Problem: find a crystal among 12 crystals that contain zirconium with a formation energy of −0.8905 eV/atom, within 0.0600 eV/atom. Method: calculate the formation energy with PET-MAD-S 1.6 in UPET 0.3.1, candidate by candidate.

We begin from earlier calculations, which give the following volume per atom for the candidates.

\begin{tabular}{lrr}
\hline
candidate & structure & volume per atom (Å³) \\
\hline
Zr5AlSn3 & P6\_3/mcm & 21.534 \\
ZrNF & half-Heusler & 11.534 \\
ZrZn3 & Fm-3m & 15.977 \\
ZrAlAg & Imma & 18.041 \\
ZrTaC2 & C2/m & 12.049 \\
ZrNb4C2N3 & R3m & 11.386 \\
Zr3Hf3C2N4 & Amm2 & 12.199 \\
Zr2SiC & Pmmn & 16.157 \\
ZrTi2NbN4 & P2/m & 10.472 \\
ZrHfN2 & R3m & 15.015 \\
Zr2SiGe & Pmn2\_1 & 18.248 \\
Zr3Al & Cu3Au type & 21.221 \\
\hline
\end{tabular}

Among crystals that contain zirconium, a larger volume per atom mostly goes with a higher formation energy, according to earlier results. We use this to choose the next candidate.

1. For the first candidate, ZrNb4C2N3, the calculation gives −1.1145 eV/atom.
2. Too low. A larger volume per atom should help, so the next candidate is ZrTaC2, with a volume per atom of 12.049 Å³. It gives −0.9133 eV/atom.

This meets the target: ZrTaC2 gives −0.9133 eV/atom, close enough to −0.8905 eV/atom.